Calculations with PBE in VASP were run for Gd2CuO4 (I4/mmm) to find the biaxial strain in the (001) plane giving a strain normal to the plane of 0.800 %, within 0.100 %. Only the settings -3, -1.5, +1.5 and +3 % were accessible to the calculations.

The first run, at +3 %, gave -1.357 %. Because a crystal that is stretched in a plane usually gets thinner across it, a value that was too low pointed towards +1.5 %. The run at +1.5 % gave -0.712 %.

From the last two runs, a linear estimate placed the target near -2.0 %. We used the closest available setting, -1.5 %, and obtained 0.779 %. The value fell within the tolerance around the target of 0.800 %, which ended the search.